We seek the biaxial strain in the plane normal to [001] that brings the volume per atom of SiC (zinc blende) to 10.13 Å³, within 0.02 Å³, using PBEsol calculations in the unnamed code. The admissible settings are -3, -2.5, -2, -1.5 and 0 %, and no others.

First run, at 0 %: 10.34 Å³.

The value is too high. Given that stretching a crystal usually gives it more volume, the appropriate next setting is −2 %. The run with −2 % gives 10.06 Å³.

A straight line through the last two runs reaches the target at about −1.50 %. The nearest available setting is −1.5 %, which gives 10.13 Å³.

The result lies within the tolerance around the target 10.13 Å³. The search stops after three runs.

Summary of runs in the sequence carried out:

| strain (%) | volume per atom (Å³) |
|---|---|
| 0 | 10.34 |
| −2 | 10.06 |
| −1.5 | 10.13 |